The band gap of crystals that contain lead and the search for a target value

To find the crystal among 11 crystals that contain lead whose band gap is 0.39 eV, within 0.08 eV, the candidates were calculated one by one with VASP at the revTPSS level. Before these calculations, the structures of the crystals had been relaxed with a different method, PBE. Since the mean atomic mass is already available for every candidate, it is given in the following table.

| candidate | structure | mean atomic mass (u) |
|---|---|---|
| Ba2ZrPbO6 | P4/mmm | 66.9 |
| GeSn2Pb3 | Imm2 | 155.3 |
| ZrTiPb2O6 | P4mm | 64.9 |
| PbTiO3 | P4mm | 60.6 |
| Si4GeSnPbC5 | Pm | 47.6 |
| SrTi2PbO6 | Fm-3m | 48.7 |
| CaTi2PbO6 | P4/mmm | 43.9 |
| SnPbSe2 | R-3m | 121.0 |
| BaTi2PbO6 | P4mm | 53.6 |
| CdPbTeSe | R3m | 131.5 |
| Si2Ge2PbC | P3m1 | 70.1 |

For crystals that contain lead, earlier results indicate that a higher mean atomic mass usually goes together with a smaller band gap. This helped in deciding which candidate to try.

1. Starting with PbTiO3, the band gap comes out as 1.97 eV.
2. This is too high, so the next candidate should have a higher mean atomic mass: SnPbSe2, with a mean atomic mass of 121.0 u, which gives 0.00 eV.
3. This is too low, so the next candidate should have a lower mean atomic mass: Si2Ge2PbC, with a mean atomic mass of 70.1 u, which gives 0.00 eV.
4. As this is too low, a crystal with a lower mean atomic mass was needed, so ZrTiPb2O6 (mean atomic mass of 64.9 u) came next and gave 2.43 eV.
5. The result is too high, which points to a higher mean atomic mass. The next candidate is therefore Ba2ZrPbO6, with a mean atomic mass of 66.9 u, and it gives 0.34 eV.

This meets the target of 0.39 eV within the tolerance, so the search ends with this crystal after five runs.